### Finding the right biaxial strain in the (0001) plane for the density of Ti4CrN3 (P6_3/mmc)

We looked for the biaxial strain in the (0001) plane that brings the density of Ti4CrN3 (P6_3/mmc) to 5.29 g/cm³, with a tolerance of 0.01 g/cm³, using PET-OMat-S in UPET. The calculations could be done at -1, -0.5, 0, +0.5 and +1 % only.

The run at 0 % comes out at 5.32 g/cm³.

Since stretching a crystal usually lowers its density and our value was too high, it made sense to try +0.5 % next. That run gave 5.29 g/cm³.

This is close enough to 5.29 g/cm³, and we are done after two runs.